This section determines the biaxial strain in the (0001) plane at which the volume per atom of WS2 (P6_3/mmc) reaches 18.24 Å³, within 0.06 Å³, using MACE-MPA-0+D3(BJ) calculations in MACE 0.3.16. Calculations are available only at the settings -2.4, -1.2, 0, +1.2 and +2.4 %.

At 0 %, the initial run gives 17.93 Å³. Physical reasoning fixes the next step. The present value is too low, and stretching a crystal usually gives it more volume, so the search continues with +2.4 %, giving 18.56 Å³.

By a linear estimate through the last two points, the target lies at about +1.2 %. The next run therefore uses +1.2 % and gives 18.24 Å³. This value lies within the tolerance of the target, so the search stops here.